Target: a maximum zone-centre phonon frequency without LO shift of 632.4 cm⁻¹ within 9.0 cm⁻¹. Candidates: 15 crystals that contain antimony. Calculations: PBE, Quantum ESPRESSO, one at a time. For each candidate, the mean nearest-neighbour distance is already available from earlier calculations:

```
candidate      structure  mean nearest-neighbour distance (Å)
AlGaSbAs             R3m                                2.542
LaSbO3            P2_1/m                                2.127
AlSb            wurtzite                                2.690
NbCoSb      half-Heusler                                2.586
KMgSb             P4/nmm                                3.176
AlGa2SbAs2          P3m1                                2.518
AuSbTeSe            P3m1                                2.919
SbF3               Fm-3m                                2.467
Al4Sb3As           P-43m                                2.592
AlGaSbP             Pmm2                                2.491
GaIn2Sb2P           Imm2                                2.599
GaAlSb2              R3m                                2.690
Li3Sb           P6_3/mmc                                2.702
Al3InSb4            Pmm2                                2.712
GaIn2Sb3           I-4m2                                2.791
```

Trend for crystals that contain antimony from earlier results: larger mean nearest-neighbour distance, mostly lower maximum zone-centre phonon frequency without LO shift. The candidates are chosen accordingly. Run 1, Al3InSb4: 316.1 cm⁻¹. Below the target, so the choice moves to a smaller mean nearest-neighbour distance. SbF3 (2.467 Å) gives 337.0 cm⁻¹. Since the last result is too low, the next candidate has a smaller mean nearest-neighbour distance: LaSbO3, at 2.127 Å, giving 626.7 cm⁻¹. The result matches the target 632.4 cm⁻¹, so this is the crystal looked for. The search stops after three runs.